For CoIrRuW (Pmmm), which strain along [100] under uniaxial stress brings the mean nearest-neighbour distance to 2.6319 Å, within 0.0010 Å? Each trial is a PBEsol calculation in VASP. The available settings are -1.5, -0.75, 0, +0.75 and +1.5 %. There are no runs at any other setting.

At +0.75 %, the result is 2.6390 Å. The value so far is too high. Since stretching a crystal usually moves its atoms apart, the next setting to try is −0.75 %, on the side that this points to. It gives 2.6263 Å. Draw a straight line through the last two points: it hits the target near −0.09 %. We take 0 %, the closest setting, and get 2.6325 Å. That is close enough to 2.6319 Å, within the tolerance, so the search ends after three runs.